Out of 11 crystals of four elements, I looked for one with an effective electron mass of 0.19 mₑ, within 0.02 mₑ. Each candidate was calculated in turn using PBEsol in the unnamed plane-wave code. For each of the candidates, the minimum direct gap is known from previous calculations. These values are given below.

```
candidate,minimum direct gap (eV)
BaSrHf2O6 (Fm-3m),3.65
GaCu2BSe4 (I-4),0.91
Zn3Be2SeS4 (I-4m2),2.71
LaHfNO2 (Pmma),1.28
Mg3HgTe3S (Pmm2),1.07
Sc2AlInN4 (R-3m),2.05
Al2Ga4As3P3 (P3m1),0.98
MgZn3TeS3 (P3m1),0.32
Ca2SiGeN4 (I-4),3.66
LaAl2BiO6 (R32),2.81
BaCaTi2O6 (Amm2),2.49
```

The choice of candidates was guided by earlier results for crystals of four elements, in which a larger minimum direct gap is mostly accompanied by a larger effective electron mass.

The calculation for MgZn3TeS3, the first candidate, gives 0.15 mₑ.

The value is below the target, so the next candidate has a larger minimum direct gap. This is Al2Ga4As3P3 (0.98 eV), which gives 0.18 mₑ.

This lies close enough to the target of 0.19 mₑ, so the search ended with this crystal after two runs.